For Zn2Cd4Te5Se (Pmm2), the question is which biaxial strain in the (010) plane gives a minimum direct gap of 0.38 eV within 0.01 eV. It is answered with PBEsol calculations, run in VASP. For this question the available settings are 0, +0.8, +1.6 and +2.4 %. No other values can be computed.

At 0 %, the first run yields 0.63 eV.

The first run used a setting at one end of the available range, and its result was too high. Only settings on one side of it remain, so the next run uses +0.8 %, which gives 0.55 eV.

Drawing a straight line through the two latest points puts the target at roughly +2.50 %. At +2.4 %, the nearest available setting, the result is 0.38 eV.

This is within the tolerance of the target, so the search ends after three runs.